# Locating a prescribed band gap within a set of crystals that contain bromine

Which of 13 crystals that contain bromine has a band gap of 8.198 eV, within 0.200 eV? Calculations with G0W0@PBE in VASP 6.6.1 are run for one candidate at a time. All calculations start from structures that had been relaxed with PBEsol. For each candidate the mean atomic mass is known in advance, as listed below.

| candidate | structure | mean atomic mass (u) |
|---|---|---|
| NaBr | rock salt | 51.4 |
| Sr2BBrN2 | R-3m | 49.0 |
| LiBr | CsCl type | 43.4 |
| Cs2Ge2Br3Cl3 | Cm | 75.7 |
| Rb2SnBr4Cl2 | I4/mmm | 75.6 |
| KAgBr2 | P-3m1 | 76.7 |
| CsBr | CsCl type | 106.4 |
| Li3BrCl2 | Immm | 28.6 |
| Li4BrCl3 | C2/m | 26.8 |
| Li6IBrCl4 | Cmmm | 32.5 |
| Li3BrCl2 | I4/mmm | 28.6 |
| AgBr | zinc blende | 93.9 |
| NaBr | CsCl type | 51.4 |

Among crystals that contain bromine, a higher mean atomic mass mostly goes with a smaller value of the band gap, according to earlier results. The search uses this relation.

First, Li3BrCl2 (Immm) is examined. Its band gap is 7.985 eV. This result is too low. A crystal with a lower mean atomic mass is taken next. This is Li4BrCl3, with a mean atomic mass of 26.8 u, and it gives 8.086 eV. This crystal meets the target of 8.198 eV within the tolerance. Two runs were needed in total.